Crystals that contain zirconium with a prescribed effective electron mass

The question is which of 10 crystals that contain zirconium has an effective electron mass of 0.282 mₑ, within 0.040 mₑ. The effective electron mass is calculated with mBJ in VASP, one candidate at a time. The calculations start from structures relaxed earlier with PBEsol. The following table gives, for each candidate, the band gap obtained in earlier calculations.

| candidate | structure | band gap (eV) |
|---|---|---|
| BaSrZr2O6 | Amm2 | 4.282 |
| ZrSiGeN4 | Cm | 1.169 |
| ZrHf2O6 | C222 | 6.385 |
| SrCaZr2O6 | Amm2 | 4.579 |
| ZrSnPb2O6 | I4mm | 3.395 |
| ZrHfPb2O6 | I4/m | 3.188 |
| ZrSiC2 | P6_3mc | 1.199 |
| ZrHfO4 | Pc | 5.015 |
| Mg2ZrSnO6 | Fm-3m | 3.228 |
| ZrTiGe2O6 | I4mm | 2.495 |

Earlier results for crystals that contain zirconium show that those with a larger band gap mostly have a larger effective electron mass. The choice of candidate follows this rule.

The first candidate is ZrHfO4, with an effective electron mass of 1.681 mₑ.

Since the result is too high, ZrSiGeN4 is taken next, with its smaller band gap of 1.169 eV. It gives 0.277 mₑ.

The result meets the target of 0.282 mₑ within the tolerance, so this is the crystal sought.